Finding a crystal with a set bulk modulus among crystals that contain boron

To find which of 13 crystals that contain boron reaches a bulk modulus of 242.59 GPa within 7.00 GPa, we ran SevenNet-0 calculations in SevenNet 0.13.0, one candidate at a time. The table below lists the volume per atom of each candidate, taken from earlier calculations.

\begin{tabular}{lrr}
\hline
candidate & structure & volume per atom (Å³) \\
\hline
B2SbAs & P-4m2 & 16.1 \\
Al4B4Sb2As5P & P1 & 19.0 \\
Cr2WB3 & Cmcm & 9.2 \\
Al3BSbAs3 & Ima2 & 22.1 \\
Cs4Ga3BSe12 & P1 & 34.5 \\
Ba3Mg2HgB3O9F3 & R3 & 14.7 \\
Al3InBP5 & Cm & 19.6 \\
SnPbB2O6 & R-3 & 12.5 \\
ZrHfB2 & P4/mmm & 14.5 \\
Al2GaBAs4 & P3m1 & 21.0 \\
B8AsP3N4 & R3m & 8.9 \\
GaB3P4 & P-43m & 13.5 \\
Cr2MoB12 & Immm & 7.8 \\
\hline
\end{tabular}

We used a trend from earlier results for crystals that contain boron: those with a larger volume per atom mostly have a lower bulk modulus.

1. The search began with Al3BSbAs3. Its bulk modulus was 69.85 GPa.
2. This was too low, so a crystal with a smaller volume per atom came next: Cr2MoB12, whose volume per atom is 7.8 Å³. It gave 245.81 GPa.

So this was the crystal in question, found after two runs.